Among 11 crystals that contain carbon, I looked for a shear modulus of 18 GPa to within 4 GPa, calculating one candidate at a time with SevenNet-l3i5 in SevenNet 0.13.0. The table below lists the volume per atom for every candidate, taken from earlier calculations.

| candidate | structure | volume per atom (Å³) |
|---|---|---|
| Al10Ga2C3 | C2 | 19.46 |
| Nb7WCN5 | Amm2 | 12.22 |
| Si2SnPbC2 | P3m1 | 17.86 |
| TiTa2Nb5C4 | P3m1 | 14.13 |
| TiNb2CN2 | P3m1 | 10.70 |
| Zr4Nb2CN5 | Pm | 11.98 |
| Zr3Ta2C5 | P-6m2 | 12.93 |
| MgTaInC | P-6m2 | 16.75 |
| Hf3Nb3Al2C4 | P3m1 | 14.48 |
| Ta6P5C | P2/m | 15.47 |
| NbSiC2 | P-4m2 | 12.37 |

Earlier results for crystals that contain carbon show that those with a larger volume per atom mostly have a lower shear modulus, and I used this to guide my choice.

I started with Ta6P5C, which gives 53 GPa. That is too high, so next comes a crystal with a larger volume per atom: Si2SnPbC2, with 17.86 Å³. It gives 17 GPa. That meets the target of 18 GPa, so this crystal is the one.